This search finds the strain along [010] under uniaxial stress for which Ge2SiN4 (Pm) reaches a minimum direct gap of 3.167 eV, with a tolerance of 0.006 eV. Runs use LDA in Quantum ESPRESSO. The available settings are limited to -1, 0, +1 and +2 %. No other values can be run.

Run 1 is at 0 %: 3.179 eV. This is too high, and one run does not show which direction lowers it. A second run at +2 % gives 3.104 eV. The target lies between the results at 0 % and +2 %. The next run, at +1 %, gives 3.149 eV. Look at 0 % and +1 %. No other setting lies between them. The target of 3.167 eV falls between their results. But both results miss the tolerance. So the search ends with 0 % as the closest, at 3.179 eV. Drawing a straight line between the two results gives about +0.4 %.